At which biaxial strain in the (001) plane does Si5Ge (Cm) have a volume per atom of 22.01 Å³, to within 0.06 Å³? Calculations with r2SCAN in VASP are used to answer this. We can run the calculations at -1.2, 0, +1.2 and +2.4 %, and at no other settings.

The first run, at −1.2 %, gives 21.64 Å³.

The value so far is too low. Because stretching a crystal usually gives it more volume, the next run uses 0 %, which gives 22.03 Å³.

This lies within the tolerance, so the search ends here.